### NbMo5 (Cmmm): finding the biaxial strain in the (001) plane that gives the wanted volume per atom

At what biaxial strain in the (001) plane does the volume per atom of NbMo5 (Cmmm) reach 15.48 Å³, within 0.03 Å³? We answer this with PBEsol calculations in VASP. Keep the available settings in mind. They are -1, 0, +1 and +2 %, and nothing in between.

Our first setting is 0 %. It gives 15.66 Å³.

With the value too high, we look to what we know: stretching a crystal usually gives it more volume. This points to -1 %, which gives 15.50 Å³. The search ends here, after two runs, since this result meets the target within the tolerance.